The task is to find the biaxial strain in the (100) plane giving Sc2Ge2O7 (C2/m) a density of 4.17 g/cm³, to within 0.01 g/cm³. Runs are done with r2SCAN in the unnamed plane-wave code. At present, runs can be done only at -1.5, -0.75, 0, +0.75 and +1.5 %.

We start at 0 % and obtain 4.20 g/cm³.

So far the result is too high, and stretching a crystal usually lowers its density. The search therefore moves to +0.75 %, giving 4.17 g/cm³.

This meets the target: +0.75 %, with 4.17 g/cm³, after two runs.